## Determination of the pressure at which CdS (zinc blende) attains a prescribed volume per atom

Calculations with LDA, performed with SIESTA 5.4.2, are used to establish at which pressure the volume per atom of CdS (zinc blende) comes to 23.83 Å³ within 0.06 Å³. The settings open to calculation are restricted to 0, 1, 2 and 4 GPa.

A value of 24.17 Å³ results from the first run, at 0 GPa. Because the current result is too high and pressure lowers the volume per atom, the search proceeds to 2 GPa. The value found there is 23.51 Å³. A straight line through the last two runs reaches the target at about 1.0 GPa. The nearest available setting is 1 GPa, which gives 23.82 Å³. This is within the tolerance, and the search ends.